Out of 11 crystals that contain zinc, I looked for one with a density of 7.04 g/cm³, within 0.20 g/cm³. Each candidate was calculated in turn using PBEsol in VASP.

The following table lists the known mean atomic mass of each candidate.

| candidate | mean atomic mass (u) |
|---|---|
| BaZnFeH6 (F-43m) | 29.40 |
| ZnIn2Se3S (Cm) | 80.57 |
| Mg5ZnS6 (Cmmm) | 31.61 |
| Zn4SeS3 (P-43m) | 54.58 |
| HfZn2PbO6 (R3) | 61.24 |
| ZnCdS2O8 (Amm2) | 30.83 |
| Zn2CuO3 (I4/mmm) | 40.38 |
| MgZn5P (P4/mmm) | 54.60 |
| MgZnIr4O8 (F-43m) | 70.47 |
| TaZn2N3 (Cmc2_1) | 58.96 |
| ZnCr4GeC2 (P-6m2) | 46.25 |

Earlier results for crystals that contain zinc show that those with a higher mean atomic mass mostly have a higher density, and this was used to guide the choice of candidates. The first candidate is MgZnIr4O8, and its density comes out as 10.14 g/cm³. As this is too high, a crystal with a lower mean atomic mass was needed, and ZnCr4GeC2, at 46.25 u, gives 7.13 g/cm³. As this falls within the tolerance, this crystal is the one sought, and no further crystals were examined.